The question addressed is which biaxial strain in its plane gives CuTe2Cl (single layer) a band gap of 1.998 eV to within 0.002 eV. The answer comes from a series of HSE06+D3(BJ) calculations in VASP 6.6.1. Before these calculations, the crystal structures had been relaxed with a different method, PBEsol. The available settings are 0, +1.2, +2.4 and +3.6 %, and runs at any other setting are not possible.

The search begins at +2.4 %, where the calculation gives 1.993 eV. The value lies below the target. Since one run alone does not reveal the direction, a second run is made at +3.6 %, which gives 2.004 eV. Between +2.4 % and +3.6 %, two neighbouring settings, the result crosses the target of 1.998 eV, although neither run lands within the tolerance. The workflow reports +2.4 % as the closest, with 1.993 eV, and notes that interpolating linearly between the two results gives about +2.9 %.